Target: a band gap of 1.24 eV ± 0.02 eV for HfSn3O8 (P-4m2). Parameter varied: pressure. Method: PBE, SIESTA. No setting other than 0, 4, 8 and 16 GPa can be used in the runs.

Starting at 0 GPa, the calculation yields 1.11 eV. Since the result at the extreme setting was already too low, the search continues on the one remaining side with 4 GPa, which gives 1.24 eV. This meets the target of 1.24 eV within the tolerance, and the search stops here.